Using the unnamed code with PBEsol, I looked for the biaxial strain in the (001) plane at which the density of K2MgH4 (I4/mmm) came to 1.624 g/cm³, allowing a deviation of 0.004 g/cm³. The calculations could only be run at 0, +1.2, +2.4 and +3.6 %.

The first run, at +2.4 %, gave 1.598 g/cm³. The result so far was too low, and stretching a crystal usually lowers its density. That pointed to 0 % as the next setting, which gave 1.655 g/cm³. Drawing a straight line through the last two results put the target at roughly +1.3 %, so I ran the closest available setting, +1.2 %. It gave 1.626 g/cm³. The result was within the tolerance, which ended the search after three runs.